## What strain along [001] under uniaxial stress gives BaSrHfTiO6 (Pmmm) the band gap we are after

At what strain along [001] under uniaxial stress does the band gap of BaSrHfTiO6 (Pmmm) reach 2.33 eV, to within 0.01 eV? Calculations with PBEsol in ABINIT answer the question. The choice is limited, as the calculations can be carried out only at -3, -2, -1 and 0 %.

The opening run is made at -2 % and returns 2.36 eV. This is above the target, but one run alone cannot say in which direction to move. A second run at -1 % gives 2.39 eV. The linear estimate from the two latest runs is about -3.0 %. Running at -3 %, the nearest possible setting, gives 2.33 eV. The run at -3 %, with 2.33 eV, meets the target, so we can stop after three runs.